The minimum direct gap of TlSbO2 (P4mm) is to reach 1.503 eV, within 0.007 eV, by a suitable choice of biaxial strain in the (001) plane. Calculations with PBE+D3(BJ) in Quantum ESPRESSO find it. We may compute the crystal at -2.25, -1.5, -0.75 and 0 % and at no other setting.

At 0 %, the first run gives 1.642 eV. Too high already at the end setting: this leaves only the settings on one side. Trying −1.5 % next gives 1.551 eV.

The last two runs, joined by a straight line, meet the target at about −2.29 %. At −2.25 %, the nearest setting, the result is 1.502 eV. This matches 1.503 eV within the tolerance, which ends the search.